Setting the share of S replaced by Sb to obtain a target lattice parameter c for WS2 (R3m)

We want to know the share of S replaced by Sb for which the lattice parameter c of WS2 (R3m) comes to 17.401 Å within 0.010 Å. Calculations with GFN1-xTB, carried out in tblite, will tell us. The calculations in this exercise can only be run at the following settings: 0, 4.17, 7.14 and 12.5 %.

A first run at 7.14 % gives a value of 17.291 Å. That is below the target, but one point is not enough to know in which direction to move. A second run at 12.5 % gives 17.401 Å. This meets the target of 17.401 Å within the tolerance, and the search is complete.